Using the unnamed code with r2SCAN+rVV10, I went through 12 films with (11-20) faces one at a time to find one with an ionisation energy of 4.672 eV, within 0.200 eV.

Here is the band gap for each candidate, taken from earlier calculations.

```
candidate         crystal structure             film  band gap (eV)
MgZnO2(11-20)                   R3m            8.1 Å          2.261
BaNiF6(11-20)                  R-3m            7.3 Å          2.170
LaY4N5(11-20)                  R-3m            3.5 Å          1.011
Al3GaP2N2(11-20)               P3m1            3.5 Å          3.031
CaSnO3(11-20)                   R-3            8.3 Å          2.672
MgZn3O4(11-20)                 P3m1            6.6 Å          2.201
Zn2AsBr(11-20)                  R3m            8.1 Å          1.634
WSiC2(11-20)                   P3m1            4.6 Å          0.318
ZnTe(11-20)                  P6_422           11.4 Å          0.729
LiTaO3(11-20)                   R3c           10.4 Å          4.004
Si2Ge(11-20)                   P3m1  3.9 Å, H-capped          2.384
SrCaCu2P2(11-20)              P-3m1            8.0 Å          0.905
```

The choice leans on earlier results for films with (11-20) faces, where a larger band gap has mostly meant a higher ionisation energy. I started with LiTaO3(11-20), which gives an ionisation energy of 7.249 eV. Too high. Going to a smaller band gap, I picked MgZn3O4(11-20) (2.201 eV), which gives 6.011 eV. That's too high, so next is a crystal with a smaller band gap: LaY4N5(11-20), at 1.011 eV. It gives 2.716 eV. A straight line through the last two results puts the target at a band gap of about 1.717 eV. Among the remaining candidates, Zn2AsBr(11-20) comes nearest, at 1.634 eV. It gives 5.518 eV. Nothing found after four runs. The goal was 4.672 eV, and the results point to a band gap somewhere between 1.011 eV and 1.634 eV. No candidate left to try sits in that range. The nearest value came from Zn2AsBr(11-20), with 5.518 eV.